## Tuning the density of WAsI (P-6m2) by pressure

The pressure at which the density of WAsI (P-6m2) equals 10.743 g/cm³ within 0.020 g/cm³ is sought. Calculations are carried out with LDA in SIESTA. The available settings are limited to 0, 1, 2 and 4 GPa, and no runs are possible at other values.

The first run is made at 2 GPa and gives 10.540 g/cm³. So far the result is too low. It is known that pressure raises the density. The search is therefore moved to 4 GPa, and 10.744 g/cm³ is obtained. The search therefore ends, the target of 10.743 g/cm³ having been reached within the tolerance after two runs. Interpolating between the calculated points, the setting for exactly 10.743 g/cm³ is estimated to be about 3.99 GPa.